The mean nearest-neighbour distance of InTe (I4/mcm) depends on the strain along [001] under uniaxial stress. The aim is a value of 3.0342 Å, within 0.0008 Å. The runs use r2SCAN in VASP 6.6.1. Calculations are available only at 0, +0.8, +1.6 and +2.4 %.

The search starts at 0 %. The result is 3.0252 Å.

A result that is too low calls for a change of setting. The change is chosen because stretching a crystal usually moves its atoms apart. +0.8 % is taken next. It yields 3.0344 Å.

The result matches the target of 3.0342 Å within the tolerance. No further run is needed.

The runs interpolate to about +0.783 % for a value of exactly 3.0342 Å.